### Search over pressure for a target density in AlGaBN3 (P3m1)

Using UPET with PET-MAD-S 1.6, runs for AlGaBN3 (P3m1) at different values of pressure are made until the density comes within 0.009 g/cm³ of 4.660 g/cm³. We can run at 0, 2.5, 5, 7.5 and 10 GPa, with nothing in between.

Run 1, at 7.5 GPa, comes out at 4.620 g/cm³. Because pressure raises the density, a value that is too low means stepping toward 10 GPa. Result: 4.663 g/cm³. Close enough to 4.660 g/cm³. Done after two runs. An exact 4.660 g/cm³ would lie at roughly 9.83 GPa, by interpolation between the runs.